With PBE in VASP 6.6.1, 10 crystals of space group P-43m are calculated one at a time until a band gap within 0.1 eV of 0.4 eV is found. For each candidate the mean atomic mass is known in advance. The table gives these values.

\begin{tabular}{lr}
\hline
candidate & mean atomic mass (u) \\
\hline
Sc3AlN4 & 27.2 \\
CaMg7Ge4 & 41.7 \\
In4Sb3P & 106.9 \\
Zn3BeS4 & 41.7 \\
SiGeAs8C4 & 53.4 \\
Sc3InN4 & 38.2 \\
Cu3AgCl4 & 55.0 \\
Sc3GaN4 & 32.6 \\
Ge3C5 & 34.7 \\
Y2Mg3Bi4 & 120.7 \\
\hline
\end{tabular}

Among crystals of space group P-43m, earlier calculations indicate that a higher mean atomic mass usually goes with a smaller band gap, and the search is guided accordingly. Candidate 1: Sc3GaN4. Result: 1.9 eV. Since the value lies above the target, Cu3AgCl4 is chosen for its higher mean atomic mass of 55.0 u. Its result is 0.4 eV. This crystal is therefore the one sought, and no further candidates are examined.